Search over pressure for the lattice parameter a of NaLaTi2O6 (Pmm2)

NaLaTi2O6 (Pmm2), lattice parameter a. Want 3.853 Å, within 0.003 Å. Will scan pressure. MACE-MPA-0 calculations in MACE. We can compute at 0, 2.5, 5, 7.5 and 10 GPa and at no other settings.

Started at 0 GPa. Result: 3.894 Å. The result is too high. From physics, pressure usually shortens the lattice parameters. So the search goes to 5 GPa. It gives 3.862 Å. A line through the last two points hits the target near 6.4 GPa. Closest option is 7.5 GPa. Got 3.847 Å. There is no setting that works. 5 GPa gives a result on one side of 3.853 Å, 7.5 GPa on the other. Both are outside the tolerance. We keep 7.5 GPa, with 3.847 Å, as the closest. Between the two, a straight line reaches the target at about 6.5 GPa.

All runs so far, in the order they were made:

| pressure (GPa) | a (Å) |
|---|---|
| 0 | 3.894 |
| 5 | 3.862 |
| 7.5 | 3.847 |